Searching among crystals that contain arsenic for a target density

We have 10 crystals that contain arsenic and want one with a density of 5.569 g/cm³, give or take 0.060 g/cm³. The density is obtained from PBEsol calculations in Quantum ESPRESSO 7.5, for one candidate after another.

As a guide, the following table lists the mean atomic mass of each candidate, which is known beforehand.

| candidate | structure | mean atomic mass (u) |
|---|---|---|
| Ga5Sb3As2 | R3m | 86.37 |
| Au3As | Cu3Au type | 166.46 |
| Ga3B3AsN5 | Cm | 32.21 |
| AlIn3AsP3 | P3m1 | 67.41 |
| Al2In2AsP3 | Pmm2 | 56.43 |
| GaIn3SbAs3 | Amm2 | 95.09 |
| AlB4As4N | R3m | 38.39 |
| Ga3In2As3P2 | Cm | 72.55 |
| NiAsO3 | R3m | 36.32 |
| BAsO4 | I-4 | 24.95 |

We choose with a rule drawn from earlier results for crystals that contain arsenic: a higher mean atomic mass mostly means a higher density. We calculate AlIn3AsP3 first and obtain 4.534 g/cm³. Too low. The next candidate, Ga5Sb3As2, has a higher mean atomic mass (86.37 u) and gives 5.486 g/cm³. Fitting a straight line to the last two results gives a mean atomic mass of about 88.02 u for the target. The best match left is GaIn3SbAs3, with 95.09 u, and it gives 5.559 g/cm³. That matches 5.569 g/cm³ within the tolerance, so this crystal is the one sought, found after three runs.